Here is how I found the pressure at which Li2Te (antifluorite) has a minimum direct gap of 3.345 eV, to within 0.030 eV. All runs were done with PBEsol in Quantum ESPRESSO. Runs are possible only at 0, 1.5, 3 and 4.5 GPa, so that is the set of settings to choose from.

The first run, at 0 GPa, gave 3.130 eV. With the first run at the very end of the range and its value too low, there was just one direction left to go. 3 GPa came next and gave 3.503 eV. From a linear estimate based on the last two runs, the target should lie near 1.7 GPa, so I went to the nearest available setting, 1.5 GPa, and got 3.327 eV. Since this lies within the tolerance, the search was complete after three runs.